Which of 10 crystals that contain zinc has an elastic constant C44 of 21 GPa, within 1 GPa? The elastic constant C44 is calculated with PET-OMAD-S in UPET 0.3.1, one candidate at a time.

The following table lists the volume per atom of the candidates. All values come from earlier calculations.

```
candidate      structure  volume per atom (Å³)
Mg2ZnGeS4           P4mm                17.419
RbZn4As3          P4/mmm                21.734
ZnCu6Ge            P-6m2                11.978
Zn3Be3Se5S          P3m1                19.116
LuZn           CsCl type                20.099
Zn4HgTe5             R3m                29.274
ZnO          zinc blende                11.792
Zn5CdSe6            P3m1                23.284
Zn3Te2Se            P3m1                26.110
Zn2Cd3Se2S3          R3m                23.765
```

In earlier results for crystals that contain zinc, the volume per atom and the elastic constant C44 mostly move in opposite directions. A larger volume per atom thus points to a lower elastic constant C44. This guides the choice.

We start with ZnO. The calculated elastic constant C44 is 60 GPa. Too high. The next candidate should have a larger volume per atom. Zn3Te2Se, at 26.110 Å³, gives 21 GPa. The crystal matches the target within the tolerance. The search ends.